This part of the data set records a search for the biaxial strain in the (001) plane that brings the volume per atom of Cr2FeS4 (spinel) to 17.43 Å³, to within 0.01 Å³, using calculations with PET-OMat-S in UPET. Runs can be carried out at -1.5, -1, -0.5 and 0 % and at no other settings.

The initial run is made at -1 % and gives 17.54 Å³.

The result up to here was too high. Given that stretching a crystal usually gives it more volume, the appropriate next setting was -1.5 %, and it gave 17.43 Å³. That result lies close enough to the target of 17.43 Å³, and no further runs were needed.